Calculations with GLLB-SC in GPAW are run on 12 crystals of two elements in turn. The aim is a minimum direct gap of 10.071 eV. The tolerance is 0.300 eV. Structure relaxation was done in a separate step with HSE06. The search uses the known mean atomic mass of each candidate, given below.

| candidate | structure | mean atomic mass (u) |
|---|---|---|
| SrSe | CsCl type | 83.3 |
| PbTe | rock salt | 167.4 |
| HgSe | P3_221 | 139.8 |
| CdSe | zinc blende | 95.7 |
| SnO2 | I-42d | 50.2 |
| BeSe | zinc blende | 44.0 |
| TiO2 | Pnma | 26.6 |
| TiO2 | Fd-3m | 26.6 |
| ZnTe | P6_3mc | 96.5 |
| TiO2 | I4_1/amd | 26.6 |
| SiO2 | P6_3/mmc | 20.0 |
| SiO2 | C222_1 | 20.0 |

In earlier results for crystals of two elements, the mean atomic mass and the minimum direct gap mostly move in opposite directions. Candidates with a higher mean atomic mass are therefore expected to have a smaller minimum direct gap. This guides the choice.

Candidate one is TiO2 (Fd-3m). It yields 5.820 eV.

Since the value is too low, the next crystal needs a lower mean atomic mass. SiO2 (P6_3/mmc) has a mean atomic mass of 20.0 u. Its calculated value is 10.178 eV.

This crystal is the one that was looked for. The search ends here.